# Tuning the mean nearest-neighbour distance of ZrHf5CN5 (Cm) by strain along [001] under uniaxial stress

The question here is the strain along [001] under uniaxial stress at which the mean nearest-neighbour distance of ZrHf5CN5 (Cm) comes to 2.2301 Å, within 0.0007 Å. It is answered by calculations with PBEsol in the unnamed plane-wave code. Calculations can be done at -2.4, -1.6, -0.8 and 0 % and at no other setting.

At 0 %, the first run gives 2.2449 Å. It is known that stretching a crystal usually moves its atoms apart. With the current value too high, the search continues at −1.6 %, which yields 2.2356 Å. A straight line through the two latest results crosses the target near −2.55 %. The closest available setting is −2.4 %, and it yields 2.2299 Å. This agrees with 2.2301 Å to within the tolerance, and the search is complete.